Problem: which of 11 crystals of space group R-3m has a linear thermal expansion coefficient at 300 K of 14 ×10⁻⁶/K, within 1 ×10⁻⁶/K? We calculate the linear thermal expansion coefficient at 300 K one candidate at a time, with PET-OMAD-S in UPET 0.3.1. Earlier calculations give the Debye temperature of each candidate. The table below lists these values.

| candidate | elastic Debye temperature (K) |
|---|---|
| ZrTiN2 | 684.85 |
| Lu2YB6 | 627.38 |
| KYO2 | 461.93 |
| YOF | 483.56 |
| Sc2GaInN4 | 563.39 |
| YTlSe2 | 203.02 |
| TlBiS2 | 189.27 |
| Zr2AlB6 | 893.19 |
| AgBiS2 | 198.00 |
| Ti2AlB6 | 1134.39 |
| HfTaC2 | 513.32 |

Earlier results give us a guide for crystals of space group R-3m. In them, the Debye temperature and the linear thermal expansion coefficient at 300 K mostly move in opposite directions. So a higher Debye temperature points to a smaller linear thermal expansion coefficient at 300 K.

The first candidate is YTlSe2. Its linear thermal expansion coefficient at 300 K comes out as 23 ×10⁻⁶/K.

The last result lies above the target. We pick Sc2GaInN4, since its Debye temperature of 563.39 K is higher. Its result is 9 ×10⁻⁶/K.

We draw a straight line through the last two results. It reaches the target near a Debye temperature of 434.69 K. The closest candidate left is KYO2 (461.93 K), which gives 14 ×10⁻⁶/K.

The result agrees with the target 14 ×10⁻⁶/K within the tolerance. The search ends with this crystal after three runs.